**Adjusting share of Sb replaced by As to bring GaIn4Sb5 (Imm2) to a target lattice parameter b**

For GaIn4Sb5 (Imm2) I look for the share of Sb replaced by As that brings the lattice parameter b to 21.22 Å, give or take 0.08 Å, using PBEsol in VASP. I can only run the calculations at 0, 40, 60, 80 and 100 %.

Run 1, at 0 %, gives 22.77 Å.

My first run was at one end of the range of settings, and its value came out too high. That leaves only settings on one side, so I ran 40 % next. It gives 22.12 Å.

The linear estimate from the last two runs is about 95 %. Nearest setting available: 100 %. Result: 21.25 Å.

The result matches the target of 21.22 Å closely enough, so I end the search.